## Which biaxial strain in the (0001) plane gives Hf5Ga3 (P6_3/mcm) the density of states near the Fermi level we want

I search for the biaxial strain in the (0001) plane that gives Hf5Ga3 (P6_3/mcm) a density of states near the Fermi level of 0.688 states/eV per atom, within 0.005 states/eV per atom. The runs use PBE in SIESTA. I relaxed the crystal structures beforehand with r2SCAN, a different method from the one behind these values. Keep in mind that the setup allows -2.4, -1.2, 0, +1.2 and +2.4 % and nothing else.

I start at 0 % and get 0.697 states/eV per atom. That is too high, and one run does not tell me which way to go, so I make a second run at -2.4 %. It gives 0.649 states/eV per atom. The results at -2.4 % and 0 % lie on either side of the target, so -1.2 % is next. It gives 0.671 states/eV per atom. Although 0.688 states/eV per atom falls between the results for the neighbouring settings -1.2 % and 0 %, neither of them comes within the tolerance, so the search ends without a match. Of the two, 0 % comes closest with 0.697 states/eV per atom, and interpolating linearly between them puts the target near -0.4 %.